Task: among 11 crystals of two elements, find one with a minimum direct gap of 5.14 eV, within 0.20 eV. Each candidate is calculated in turn with revPBE in FLEUR MaX-R8.1. All structures had been relaxed with PBE first. That is a different method from the one used here. For every candidate, the mean atomic mass is already available:

| candidate | structure | mean atomic mass (u) |
|---|---|---|
| Y2O3 | Ia-3 | 45.2 |
| HfO2 | fluorite | 70.2 |
| SiO2 | rutile | 20.0 |
| MgF2 | fluorite | 20.8 |
| ZnS | P6_3mc | 48.7 |
| ZrO2 | fluorite | 41.1 |
| CdTe | wurtzite | 120.0 |
| InP | wurtzite | 72.9 |
| HfO2 | P2_1/c | 70.2 |
| MgO | rock salt | 20.2 |
| AgBr | zinc blende | 93.9 |

Earlier results for crystals of two elements show that a higher mean atomic mass mostly goes with a smaller minimum direct gap. We use this to choose.

1. Start with HfO2 (fluorite). The result is 3.85 eV.
2. The value is too low. A lower mean atomic mass should help, so we try ZnS (48.7 u). It gives 2.17 eV.
3. This is further from the target, not closer. So the mean atomic mass is not the only factor. We go on with the search after ZnS. To bring the value up, SiO2 is next, as its mean atomic mass is lower (20.0 u). The result is 5.10 eV.

This crystal fits. The search stops here.